# Biaxial strain in the (10-10) plane as a means of setting the mean nearest-neighbour distance of PtTe2 (CdI2 type)

The following runs, performed with MACE-MPA-0 in MACE 0.3.16, seek the biaxial strain in the (10-10) plane that brings the mean nearest-neighbour distance of PtTe2 (CdI2 type) to 2.7138 Å, with a tolerance of 0.0004 Å. Calculations are available only at the following settings: -1.5, -1, -0.5 and 0 %.

At 0 %, the initial calculation yields 2.7227 Å. So far the result is too high. It is known that stretching a crystal usually moves its atoms apart. The search therefore moves to −1 %, which yields 2.7167 Å. A linear estimate based on the last two results places the target near −1.48 %. The closest setting that can be used is −1.5 %, and it yields 2.7139 Å. This is close enough to the target of 2.7138 Å to satisfy the tolerance. The search therefore ends, having required three runs.